For MgF2 (rutile), the aim is to find the biaxial strain in the (001) plane at which the density comes to 3.30 g/cm³, within 0.01 g/cm³, using PET-OMAD-S+D3(BJ) calculations in UPET 0.3.1. Within this work, runs are possible at -3.6, -2.4, -1.2 and 0 % and at no other settings.

A first run is made at −3.6 % and gives 3.35 g/cm³. It is known that stretching a crystal usually lowers its density. With the present value too high, the next run therefore uses −1.2 %, which yields 3.25 g/cm³.

The last two runs, joined by a straight line, place the target at about −2.4 %. At −2.4 %, the nearest setting to that, the result is 3.30 g/cm³. Since this result is close enough to the target of 3.30 g/cm³, the search ends.